Search of crystals that contain magnesium for a specified value of band gap

From a set of 13 crystals that contain magnesium, a crystal with a band gap of 4.270 eV is sought, with a tolerance of 0.200 eV. The band gap is computed for one candidate at a time using G0W0@PBE in VASP 6.6.1. The geometries were taken from an earlier relaxation carried out with PBEsol.

The following table lists the candidates and their known mean atomic mass.

| candidate | structure | mean atomic mass (u) |
|---|---|---|
| MgSiN2 | I-42d | 20.10 |
| LiMgSb | half-Heusler | 51.00 |
| Mg2AsI | P3m1 | 62.61 |
| MgZnGeSnO6 | R3 | 37.70 |
| MgZnSe2 | P-4m2 | 61.91 |
| MgH2 | rutile | 8.77 |
| CaMgS2 | R-3m | 32.13 |
| MgHgTeSe | Pmm2 | 107.87 |
| MgZnTeSe | P3m1 | 74.06 |
| SrMgFeH6 | F-43m | 19.31 |
| MgHgTeSe | R3m | 107.87 |
| MgCdS2 | P3m1 | 50.21 |
| MgCdF4 | Cmmm | 35.45 |

Previous calculations on crystals that contain magnesium show a tendency for the band gap to be smaller when the mean atomic mass is higher. This tendency informs the choice of the next candidate.

1. The search begins with MgZnTeSe. Its band gap is calculated to be 2.698 eV.
2. As the result is too low, a candidate with a lower mean atomic mass is taken next. For MgCdS2 (50.21 u), the calculation gives 3.176 eV.
3. The value lies below the target. The search therefore moves to CaMgS2, whose mean atomic mass of 32.13 u is lower, and obtains 4.380 eV.

This crystal meets the criterion, and no further candidates need to be examined.